The aim is to find the share of N replaced by C at which TiNbN2 (P4/mmm) has a density of states near the Fermi level of 0.39 states/eV per atom, to within 0.01 states/eV per atom. Each run uses PBE in CP2K. All structures had been relaxed with PBEsol before these calculations. No setting other than 0, 25, 50, 75 and 100 % is available for a run.

The first run, at 100 %, gives 0.31 states/eV per atom. A value too low at the extreme setting leaves settings on one side only. Of these, 50 % comes next. Its result is 0.35 states/eV per atom. The last step went the right way but not far enough. The next run, at 25 %, gives 0.42 states/eV per atom. The results for 25 % and 50 %, two neighbouring settings, enclose the target of 0.39 states/eV per atom, yet neither is within the tolerance. No setting is found. The best available is 25 %, with 0.42 states/eV per atom. Linear interpolation between the two suggests about 36 %.

Below, the same runs appear in tabular form, earliest first.

<table>
<tr><th>share replaced (%)</th><th>DOS within 0.4 eV of the Fermi level (states/eV per atom)</th></tr>
<tr><td>100</td><td>0.31</td></tr>
<tr><td>50</td><td>0.35</td></tr>
<tr><td>25</td><td>0.42</td></tr>
</table>